## Finding a crystal among crystals that contain magnesium that has the wanted density

Which of these 13 crystals that contain magnesium has a density of 6.340 g/cm³, within 0.100 g/cm³? The density is calculated with PBEsol in VASP, one candidate at a time. The table below gives the known mean atomic mass of each candidate.

```json
[
  {"candidate": "Mg3HgF8 (P2/m)", "mean atomic mass (u)": 35.46},
  {"candidate": "MgZn2O3 (P31m)", "mean atomic mass (u)": 33.84},
  {"candidate": "MgIn2SnAs4 (I-42m)", "mean atomic mass (u)": 84.04},
  {"candidate": "MgRuP2 (R3m)", "mean atomic mass (u)": 46.83},
  {"candidate": "MgZnCd2S4 (R3m)", "mean atomic mass (u)": 55.34},
  {"candidate": "MgSn2O5 (Cmcm)", "mean atomic mass (u)": 42.71},
  {"candidate": "MgInBi (P4/nmm)", "mean atomic mass (u)": 116.03},
  {"candidate": "MgSb2 (I4/mmm)", "mean atomic mass (u)": 89.27},
  {"candidate": "La2MgTiO6 (R-3)", "mean atomic mass (u)": 44.60},
  {"candidate": "Rb2LuYMg8Sb8 (C2/m)", "mean atomic mass (u)": 80.17},
  {"candidate": "Mg4AsBrCl4 (Amm2)", "mean atomic mass (u)": 39.38},
  {"candidate": "Mg2GaAgS4 (Pmn2_1)", "mean atomic mass (u)": 44.31},
  {"candidate": "MgAl4CoO8 (F-43m)", "mean atomic mass (u)": 22.80}
]
```

Among crystals that contain magnesium, a higher mean atomic mass has mostly gone with a higher density in earlier results, and the search uses that as a guide.

A first calculation for MgIn2SnAs4 gives a density of 5.005 g/cm³.

Since that is too low, we pick MgInBi, whose mean atomic mass is higher at 116.03 u. Its result is 6.909 g/cm³.

Too high. We move to a lower mean atomic mass and try MgSb2 (89.27 u), which gives 6.138 g/cm³.

After three runs, the search ends without a match. Going by the results so far and the rule behind the search, the crystal we want should have a mean atomic mass between 89.27 u and 116.03 u, but none of the untried candidates falls in that range. The nearest result was MgSb2's, at 6.138 g/cm³.